Which of 10 crystals that contain tin has a formation energy of -1.9189 eV/atom, within 0.0700 eV/atom? We answer this by calculating the formation energy of one candidate after another with PBE+D3(BJ) in VASP. The volume per atom of each candidate is known from earlier calculations and is listed below.

```
candidate         volume per atom (Å³)
PtSnTe4 (C2/m)                  27.227
SnTe2 (P6_3mc)                  30.457
NbVSn2S8 (P2/m)                 20.179
ZrSnS4 (P3m1)                   22.361
MgSnO3 (P4mm)                   13.902
SnSe2 (Pa-3)                    24.979
MgSnO2 (Cm)                     17.001
W2Sn2SeS7 (Pm)                  20.371
VSnPbC (Pmm2)                   21.332
TiSnSe2S2 (P2/m)                21.917
```

For crystals that contain tin, earlier results indicate that the formation energy is mostly higher where the volume per atom is larger. This trend guides the search. The first candidate is ZrSnS4, with a calculated formation energy of -1.0921 eV/atom. To lower the result, we select MgSnO2, with a smaller volume per atom of 17.001 Å³. Its value is -1.9075 eV/atom. With a result matching -1.9189 eV/atom, this crystal is the one sought, identified after two runs.